At which pressure the density of TaSbO5 (I4mm) reaches 4.898 g/cm³, within 0.020 g/cm³, is determined below by a series of PBE calculations in Quantum ESPRESSO 7.5. The available runs are restricted to the settings 0, 2.5, 5, 7.5 and 10 GPa.

At 5 GPa, the first run yields 4.995 g/cm³. The last value was too high. Because pressure raises the density, the search continued at 0 GPa, where the value is 4.790 g/cm³. The last two results, joined by a straight line, reach the target at roughly 2.6 GPa. At 2.5 GPa, the nearest available setting, the result is 4.893 g/cm³. The value is within the tolerance of the target, so the search stops here, after three runs in total.